Searching over the biaxial strain in the (001) plane to reach a target band gap for SrCl2 (fluorite)

In this example we wanted to know at which biaxial strain in the (001) plane the band gap of SrCl2 (fluorite) reached 5.446 eV, within 0.020 eV. We answered this with LAK calculations in VASP. We could only run calculations at 0, +1, +2 and +3 %, so we limited the search to these settings.

The first run, at 0 %, gave 5.885 eV. We had started at one end of the range, and the result there was already too high. Because no setting lay further out on that side, the search could only continue in the other direction. The next run used +1 % and returned 5.751 eV. A straight line through the last two runs reached the target at about +3.3 %. The nearest setting available was +3 %, which gave 5.454 eV. The value lay within the tolerance, and the search was complete after three runs.